This search looked for the biaxial strain in the (0001) plane that brought the mean nearest-neighbour distance of SiGe3 (P3m1) to 2.403 Å, with a tolerance of 0.002 Å, using r2SCAN in VASP 6.6.1. The set of settings at which runs could be made was restricted to -1.5, -0.75, 0, +0.75 and +1.5 %.

The search began at 0 %, which gave 2.413 Å. Because stretching a crystal usually moves its atoms apart, a result that was too high indicated which side to search next. The workflow ran -0.75 % and obtained 2.404 Å. This value was accepted as within the tolerance, which ended the search.